## A formation energy to order: choosing from crystals of space group I-42m

Among 14 crystals of space group I-42m, I looked for a formation energy of −1.570 eV/atom to within 0.100 eV/atom, calculating one candidate at a time with MACE-MPA-0 in MACE. The table below lists the volume per atom for every candidate, taken from earlier calculations.

| candidate | volume per atom (Å³) |
|---|---|
| K3NbO8 | 16.296 |
| V2FeCoNi6Pd6 | 13.055 |
| BaSn2PbO6 | 14.293 |
| TaGeSn2O8 | 11.352 |
| Al4As3P | 22.661 |
| GaCd2AgSe4 | 28.023 |
| CdCu2SnS4 | 21.766 |
| In4Sn3Pb | 28.751 |
| Cu3SbSe4 | 23.606 |
| Rb3NbO8 | 17.723 |
| LaTiAl2O6 | 10.264 |
| Sc2ZrPbO6 | 12.866 |
| In4SbAs3 | 31.261 |
| Cu2ZnSnSe4 | 23.922 |

For crystals of space group I-42m, earlier results show a clear tendency: a larger volume per atom mostly comes with a higher formation energy. I let this guide the choice.

The search opens with LaTiAl2O6, whose formation energy turns out to be −3.091 eV/atom. That is too low, so next comes a crystal with a larger volume per atom: CdCu2SnS4, with 21.766 Å³. It gives −0.419 eV/atom. By a straight line through the last two points, the target should lie at a volume per atom near 16.811 Å³. I chose K3NbO8 (16.296 Å³) and got −1.550 eV/atom. That meets the target of −1.570 eV/atom, so this crystal is the one.